Here the goal is a mean nearest-neighbour distance of 2.3977 Å for AlInP2 (P3m1), to within 0.0009 Å, by adjusting the thickness of a film with (11-20) faces. I did the calculations with r2SCAN in the unnamed code. For this I'm restricted to runs at 6, 10, 14 and 18 Å.

At 6 Å the first calculation gives 2.3836 Å.

A run at one limit of the range gave a value that is too low. The search can only move inward from there. Next comes 10 Å, with a result of 2.3919 Å.

That step went the right way but not far enough, so I went further, to 14 Å. It gives 2.3972 Å.

That is within the tolerance, so I stopped there.

The table below lists all of these runs in the order I ran them.

\begin{tabular}{lr}
\hline
thickness (Å) & mean nearest-neighbour distance (Å) \\
\hline
6 & 2.3836 \\
10 & 2.3919 \\
14 & 2.3972 \\
\hline
\end{tabular}